## Which biaxial strain in the (010) plane brings Cs2PdI2F4 (C2/m) to the wanted density

At which biaxial strain in the (010) plane does Cs2PdI2F4 (C2/m) reach a density of 3.98 g/cm³, within 0.01 g/cm³? I worked this out with PBE calculations in VASP 6.6.1. The setup allows runs at -1.2, 0, +1.2 and +2.4 %, but not at any other setting.

The first run, at 0 %, gave 4.08 g/cm³. With the current value too high, and given that stretching a crystal usually lowers its density, the sensible next step was +2.4 %. It produced 3.89 g/cm³. Drawing a straight line through the last two results puts the target near +1.3 %, so I went to the closest setting, +1.2 %, and got 3.98 g/cm³. Since that falls inside the tolerance, no further runs were needed. In total it took three runs.